The biaxial strain in the (001) plane at which Ba2SrHfTi2O9 (Cmmm) reaches a target strain normal to the plane

The aim is to find the biaxial strain in the (001) plane at which the strain normal to the plane of Ba2SrHfTi2O9 (Cmmm) reaches 1.5 %, to within 0.1 %. This is determined from calculations with MACE-MPA-0 in MACE. Results can only be obtained for -2, -1, +1 and +2 %.

The initial calculation, at +2 %, returns -1.3 %.

At this stage the result is too low. It is known that a crystal that is stretched in a plane usually gets thinner across it, so the search moved to -1 %, which gave 0.7 %.

A straight line through the last two runs reaches the target at about -2.2 %. The nearest available setting is -2 %, which gives 1.4 %.

This meets the target within the tolerance, so the search is complete after three runs.